### Looking through crystals of space group Cm that contain germanium for the right mean nearest-neighbour distance

Among 13 crystals of space group Cm that contain germanium, we are looking for a mean nearest-neighbour distance of 2.432 Å, within 0.040 Å, calculating one candidate after another with CHGNet 0.3.0 in the chgnet package.

The mean atomic mass is already known for every candidate and is listed below.

| candidate | mean atomic mass (u) |
|---|---|
| W3MoSi5Ge3 | 84 |
| Si3Ge2 | 46 |
| GeSnSe2 | 87 |
| Ge7Sn | 78 |
| Ge2TeSe | 88 |
| Si3Ge4Sn | 62 |
| TaW2Si4Ge2 | 90 |
| Si4GeC3 | 28 |
| SiGeN2O | 29 |
| Ge2Sb2Te5 | 114 |
| Ge2BiSbTe5 | 124 |
| Si6GeC5 | 25 |
| SiGe | 50 |

Previous calculations on crystals of space group Cm that contain germanium show a pattern: where the mean atomic mass is higher, the mean nearest-neighbour distance is mostly larger as well. This steers our choice. Starting with Si3Ge2, we get a mean nearest-neighbour distance of 2.390 Å. Too low. Going to a higher mean atomic mass, we tried SiGe (50 u) and got 2.407 Å. With that, we have found the crystal we wanted, and no further candidates need checking.